This entry searches for the share of Zr replaced by Hf at which ZrC (rock salt) has a volume per atom of 13.02 Å³, within 0.03 Å³. All runs use SevenNet-0 in SevenNet 0.13.0. Runs are available only at 0, 25, 50, 75 and 100 %.

At 50 %, the first run gives 12.87 Å³. Too low. A second run at 75 % shows which way to go. It gives 12.72 Å³. By a straight line through the last two results, the target lies near 25 %. So the next run is at 25 %. It gives 13.02 Å³. That is close enough to 13.02 Å³. Search done after three runs.